Progress on matching a set effective hole mass among crystals of three elements

Which of 12 crystals of three elements has an effective hole mass of 0.664 mₑ, within 0.040 mₑ? To answer this, we calculated the effective hole mass of the candidates one at a time, with SCAN in GPAW.

Earlier calculations have already given the band gap for every candidate, and these values are collected in the following table.

| candidate | band gap (eV) |
|---|---|
| CsPbCl3 (cubic perovskite) | 2.26 |
| NaCoO2 (R-3m) | 2.26 |
| NaTaN2 (R-3m) | 1.60 |
| ZrSO (half-Heusler) | 1.55 |
| Tl2SiF6 (Fm-3m) | 5.27 |
| Al2SbP (P-4m2) | 0.90 |
| GaAlN2 (P3m1) | 3.33 |
| VFeP (half-Heusler) | 0.67 |
| CaZn2P2 (P-3m1) | 1.10 |
| HfSnO3 (cubic perovskite) | 2.12 |
| KZnSb (P-6m2) | 0.54 |
| NaGaS2 (I-42d) | 3.19 |

Among crystals of three elements, a larger band gap has generally gone together with a larger effective hole mass in earlier results, so the search was steered accordingly. For CaZn2P2, the first candidate, the effective hole mass turned out to be 0.241 mₑ. Since the value lay below the target, the next candidate was ZrSO, which has a larger band gap of 1.55 eV, and its calculation returned 0.551 mₑ. From a linear estimate based on the last two results we expected the target near a band gap of 1.71 eV, so we took NaTaN2, the closest remaining candidate at 1.60 eV, and obtained 0.360 mₑ. The calculation for NaTaN2 did not follow the rule of thumb and led away from the target, so the band gap cannot be the whole story. We pressed on with the remaining candidates. With the value below the target, we moved to HfSnO3, whose band gap of 2.12 eV is larger, and found 0.417 mₑ. As that fell short of the target, CsPbCl3 followed, a crystal with a larger band gap (2.26 eV), and it gave 0.197 mₑ. Against our expectation, CsPbCl3 took us further from the target, which shows that the band gap is not the only factor involved. The search went on nonetheless. With the value below the target, we moved to NaGaS2, whose band gap of 3.19 eV is larger, and found 0.677 mₑ. That matches the target of 0.664 mₑ, and the search was complete.